### Which of the crystals that contain selenium has the wanted volume per atom

Here we look for a crystal among 10 crystals that contain selenium with a volume per atom of 17.1 Å³, within 0.5 Å³, calculating the volume per atom with PBE in GPAW candidate by candidate. For every candidate, the mean atomic mass is known in advance. Here it is:

```
candidate     structure  mean atomic mass (u)
BeSe           wurtzite                 43.99
TeSe                 C2                103.29
Cd3HgSe2S2           Pm                 94.99
Hg2TeSe            P3m1                151.94
Ti4TeSe3          P-6m2                 69.50
Ga2TeSe            Fmmm                 86.50
ZnSe             P6_422                 72.18
NaLi2TiCuSe4      P-42m                 51.57
Na2Bi2SeS3         Imm2                 79.89
Pd2TeSe           P-6m2                104.85
```

As a guide, earlier results show that crystals that contain selenium with a higher mean atomic mass mostly have a larger volume per atom. The first crystal calculated is Hg2TeSe. Its volume per atom is 33.8 Å³. Since the result is above the target, a crystal with a lower mean atomic mass comes next. Ti4TeSe3, at 69.50 u, gives 18.2 Å³. Too high. Moving to a lower mean atomic mass, the next choice is NaLi2TiCuSe4 (51.57 u), which yields 25.3 Å³. Against the rule of thumb, NaLi2TiCuSe4 ends up further from the target. Clearly the mean atomic mass is not the only thing that matters here, so the search continues. To bring the value down, a crystal with a lower mean atomic mass is needed. BeSe, with a mean atomic mass of 43.99 u, gives 17.4 Å³. That matches 17.1 Å³ within the tolerance, so this crystal is the one sought, found after four runs.